### Co2NiSi6 (P-3m1): the lattice parameter a as a function of the pressure

The aim is to find the pressure at which Co2NiSi6 (P-3m1) has a lattice parameter a of 3.7444 Å, to within 0.0030 Å. Each run uses optB88-vdW in CP2K. Calculations are available only at 0, 2, 4, 6 and 8 GPa.

The search begins at 2 GPa, which gives 3.7862 Å. The value so far is too high. Since pressure usually shortens the lattice parameters, the next setting is 4 GPa. It gives 3.7719 Å. The last two runs, joined by a straight line, meet the target near 7.8 GPa. Of the available settings, 8 GPa is closest. It gives 3.7457 Å. This is within the tolerance, and the search ends.